Searching crystals that contain cobalt for a given Debye temperature

One of 11 crystals that contain cobalt is to be found whose Debye temperature is 424.3 K, to within 6.0 K. PET-OMat-S calculations in UPET 0.3.1 treat one candidate at a time. Each candidate's mean atomic mass, known in advance, is given below.

<table>
<tr><th>candidate</th><th>mean atomic mass (u)</th></tr>
<tr><td>Fe2Co7Pt (P3m1)</td><td>72</td></tr>
<tr><td>CoNi2PdSi8 (Cm)</td><td>42</td></tr>
<tr><td>Fe2CoNiB2 (Fmm2)</td><td>42</td></tr>
<tr><td>FeCoPtMo (P4/nmm)</td><td>101</td></tr>
<tr><td>LiFe3Co3SiGe3 (R3m)</td><td>54</td></tr>
<tr><td>FeCo8Se6S2 (I4/mmm)</td><td>63</td></tr>
<tr><td>FeCo4Ni3 (P3m1)</td><td>58</td></tr>
<tr><td>ZrInFeCo (F-43m)</td><td>80</td></tr>
<tr><td>Al2CoNi (Heusler)</td><td>43</td></tr>
<tr><td>Hf4Co3Ni (Im-3m)</td><td>119</td></tr>
<tr><td>CoNiRhRu (Pc)</td><td>80</td></tr>
</table>

Since earlier results for crystals that contain cobalt mostly pair a higher mean atomic mass with a lower Debye temperature, the search is guided by the mean atomic mass.

1. Starting with FeCo4Ni3, the calculation gives 458.7 K.
2. Since the value is too high, the next candidate has a higher mean atomic mass: Fe2Co7Pt, with 72 u. Result: 336.3 K.
3. Linear estimate from the last two results: mean atomic mass about 62 u. The nearest remaining candidate, FeCo8Se6S2 at 63 u, gives 345.8 K.

All three runs are done, and none gives the wanted crystal. By the search rule and the results, its mean atomic mass should be between 58 u and 63 u, but no untried candidate falls there. The closest result was 458.7 K, for FeCo4Ni3.